A search among crystals of space group R3m for a given maximum zone-centre phonon frequency without LO shift

The task is to identify which of 12 crystals of space group R3m has a maximum zone-centre phonon frequency without LO shift within 20 cm⁻¹ of 775 cm⁻¹, calculating the maximum zone-centre phonon frequency without LO shift with PBE in VASP for one candidate at a time.

The table below lists the volume per atom of every candidate, taken from earlier calculations.

| candidate | volume per atom (Å³) |
|---|---|
| Cu2HN | 10.032 |
| Zn5TeSeS3 | 22.632 |
| Ga2In3As3P2 | 26.017 |
| ZnHgS2 | 23.418 |
| Mg5SeS4 | 23.781 |
| InBSbP | 22.345 |
| AlSbAs2 | 29.693 |
| RbClO3 | 19.581 |
| AlGa4Sb5 | 30.061 |
| MgHfO3 | 14.133 |
| TiSi4C5 | 11.018 |
| SrLi4TeC | 18.144 |

Earlier results show a trend for crystals of space group R3m. Those whose volume per atom is larger mostly have a lower maximum zone-centre phonon frequency without LO shift, and this guides the selection.

First, Ga2In3As3P2 is calculated. Its maximum zone-centre phonon frequency without LO shift is 335 cm⁻¹. To bring the value up, InBSbP is chosen for its smaller volume per atom of 22.345 Å³. It yields 665 cm⁻¹. That is too low, so a crystal with a smaller volume per atom comes next: RbClO3, with a volume per atom of 19.581 Å³. It gives 877 cm⁻¹. No untried candidate has a volume per atom between 19.581 Å³ and 22.345 Å³, the range that the results and the search rule point to. The search therefore ends without a result after three runs. The closest computed value was RbClO3's, 877 cm⁻¹.